## Finding the strain along [11-20] under uniaxial stress at which SrMg2N2 (P-3m1) reaches a target transverse strain

For SrMg2N2 (P-3m1), we searched for the strain along [11-20] under uniaxial stress yielding a transverse strain of 0.35 % within 0.04 %, with each run calculated at the PBEsol level in VASP 6.6.1. Runs can be carried out only at -1.6, -0.8, +0.8 and +1.6 %, with no intermediate settings.

Starting at +1.6 %, we obtain −0.35 %. It is known that a crystal that is stretched in one direction usually shrinks across it. As the value reached so far is too low, the search moves to the side this points to, where −0.8 % gives 0.18 %. The linear estimate based on the last two runs is about −1.57 %, and the closest setting that can be used, −1.6 %, gives 0.37 %. The value is within the tolerance, which ends the search.